The task is to find, among 14 crystals of two elements, one with a density of 8.7 g/cm³ to within 0.3 g/cm³. I run PBE in VASP for one candidate after another.

The mean atomic mass of all candidates is known beforehand. It is given in the following table.

| candidate | mean atomic mass (u) |
|---|---|
| Cu3O (Im-3m) | 51.66 |
| Cs2Be3 (Pm-3m) | 58.57 |
| Bi4C (Pm-3m) | 169.59 |
| Ca2P (antifluorite) | 37.04 |
| MnSi4 (Im-3m) | 33.46 |
| CdS (zinc blende) | 72.23 |
| Al2Ru (I4/mmm) | 51.68 |
| SiGe4 (P-3m1) | 63.72 |
| ScOs3 (I4/mmm) | 153.91 |
| Ti2Ta (Immm) | 92.23 |
| Zr2C (P6/mmm) | 64.82 |
| Al2O5 (Pmmn) | 19.14 |
| Sb2As (cubic Laves) | 106.15 |
| KHf (Pmma) | 108.79 |

In earlier results for crystals of two elements, the density was mostly higher when the mean atomic mass was higher. This guides the search. First I calculate ScOs3 and get 16.6 g/cm³. Too high, so I move to a lower mean atomic mass and pick SiGe4 (63.72 u). The result is 5.3 g/cm³. From the last two results, a linear estimate puts the target at a mean atomic mass of about 90.86 u. Among the remaining crystals, Ti2Ta is closest with 92.23 u. It gives 8.5 g/cm³. With this crystal the search is complete after three runs.